Screening crystals that contain oxygen by longitudinal speed of sound

Which of these 11 crystals that contain oxygen reaches a longitudinal speed of sound of 6.96 km/s, within 0.10 km/s? We find out by running SevenNet-0 in SevenNet on one candidate after another. Here is the volume per atom for each candidate, taken from earlier calculations.

| candidate | structure | volume per atom (Å³) |
|---|---|---|
| Ca3Ru2O7 | I4/mmm | 12.7 |
| NaBiO3 | C2/m | 15.8 |
| TaVBi2O8 | I-4m2 | 15.5 |
| K2Si2Sn2O7 | P-3m1 | 16.5 |
| Sc4ZrHfO10 | Amm2 | 13.8 |
| BaNaHfNbO6 | F-43m | 13.9 |
| SrHfO3 | cubic perovskite | 14.2 |
| Hf2SiGeO8 | P-1 | 10.7 |
| La2AlGaO6 | C2/m | 11.7 |
| HfSiGeSnO8 | P2 | 10.5 |
| Na8HfO6 | R-3 | 13.1 |

The choice is guided by earlier results for crystals that contain oxygen, in which those with a larger volume per atom mostly have a lower longitudinal speed of sound. Our first calculation, for La2AlGaO6, gives 5.89 km/s. Too low, so we move to a smaller volume per atom and try HfSiGeSnO8 (10.5 Å³), which gives 6.92 km/s. This crystal meets the target, and we stop after two runs.